The aim was to find, among 8 crystals of space group R3c that contain oxygen, a crystal whose band gap equals 4.7 eV to within 0.1 eV. Each candidate was calculated in turn using r2SCAN+D3(BJ)-ATM in the unnamed plane-wave code. The following table gives the known mean atomic mass of each candidate.

```
candidate  mean atomic mass (u)
ZnSiO3                       28
AlInO3                       38
ZnGeO3                       37
ZnSnO3                       46
ScInO3                       42
ScAlO3                       24
ScGaO3                       33
LiTaO3                       47
```

For crystals of space group R3c that contain oxygen, previous calculations indicate that those with a higher mean atomic mass mostly have a smaller band gap, and the next candidate was chosen on this basis.

1. The search started with ZnSnO3, yielding 2.0 eV.
2. The result lies below the target. The next candidate, ScAlO3, has a lower mean atomic mass (24 u) and gave 5.3 eV.
3. A straight line through the last two results places the target at a mean atomic mass of about 28 u. Of the remaining candidates, ZnSiO3 (28 u) comes closest, and it gave 4.6 eV.

As the value lies within the tolerance, this is the crystal sought, found after three runs.